Calculations with PET-OMat-S in UPET are used to find the thickness of a film with (10-10) faces at which TiCuSn (P6_3mc) has a mean nearest-neighbour distance of 2.658 Å, to within 0.001 Å. The choice is limited to 3.8, 7.7, 11.5 and 15.3 Å, because runs were possible only at these settings.

Starting at 15.3 Å gives a value of 2.651 Å. With the first run at the limit of the range and its value too low, only the settings on the far side were left to try. 7.7 Å came next and gave 2.659 Å. The difference from the target is within the tolerance, and the search was complete after two runs.